At what share of Se replaced by S does the formation energy of CrGe2Se3 (Immm) reach -0.207 eV/atom, within 0.003 eV/atom? We answer this with calculations using PET-OMat-S in UPET. Only the following settings are available for runs: 0, 33.3, 66.7 and 100 %.

Starting at 0 %, we find -0.201 eV/atom. The result at the extreme setting exceeds the target, which leaves settings on a single side. Of these, 66.7 % is the next to run, and it returns -0.228 eV/atom. The results at 0 % and 66.7 % bracket the target. A run at 33.3 %, between the two, yields -0.209 eV/atom. That is within the tolerance, and the search is complete.